We searched 10 crystals that contain germanium for one with a minimum direct gap of 4.745 eV, within 0.200 eV. Each candidate was calculated in turn with r2SCAN in GPAW.

The table gives the mean atomic mass, known beforehand for all candidates.

| candidate | mean atomic mass (u) |
|---|---|
| Hf2SiGeO8 (I-4m2) | 48.81 |
| In2GeTe (I-42d) | 107.47 |
| Ge3SnO8 (P2/m) | 38.72 |
| Si7Ge (Pm) | 33.65 |
| ZrSi2GeO8 (Cm) | 29.00 |
| Ge2PbTe3 (Immm) | 122.54 |
| Si3Ge12Sn (Pm) | 67.16 |
| GeC (P6_3mc) | 42.32 |
| SiGe (R-3m) | 50.36 |
| NaAlGe (half-Heusler) | 40.87 |

We guided the choice by a trend seen in earlier results for crystals that contain germanium. Those with a higher mean atomic mass mostly show a smaller minimum direct gap.

We began with Si7Ge, which gives 0.602 eV. To raise the result, we chose ZrSi2GeO8, whose mean atomic mass is lower (29.00 u). This gives 4.857 eV. The result lies within the tolerance. This crystal is the one sought for a target of 4.745 eV, found after two runs.